# Searching among crystals of space group Cm for a target band gap

The task is to find which of 14 crystals of space group Cm has a band gap of 0.78 eV, within 0.10 eV. The band gap is calculated one candidate at a time with PBEsol in VASP. The table below lists the volume per atom for each candidate, as known from earlier calculations.

\begin{tabular}{lr}
\hline
candidate & volume per atom (Å³) \\
\hline
Si7C & 17.21 \\
MgZn3O4 & 11.84 \\
Ga3InN4 & 12.32 \\
Ga3AlN4 & 11.12 \\
SnO & 18.38 \\
Si13Ge3 & 20.50 \\
Al3GaO6 & 9.65 \\
ScAl7N8 & 10.89 \\
NbSb & 21.37 \\
K2AuH3 & 17.28 \\
BAsI6 & 51.30 \\
Ga3InP4 & 21.36 \\
Mg3Zn5O8 & 11.86 \\
Mg2BeS3 & 18.94 \\
\hline
\end{tabular}

Earlier results for crystals of space group Cm show that those with a larger volume per atom mostly have a smaller band gap. That gives a sensible way to choose which candidate to try.

The first candidate is Si7C, and its band gap comes out at 0.00 eV. Too low, so the next choice is a crystal whose volume per atom is smaller. That is Ga3AlN4, at 11.12 Å³, and it comes out at 2.22 eV. The result is above the target. I therefore moved to a crystal with a larger volume per atom, namely Ga3InN4 (12.32 Å³), which gives 0.83 eV. This is close enough to the target of 0.78 eV, so the search ends here, after three runs.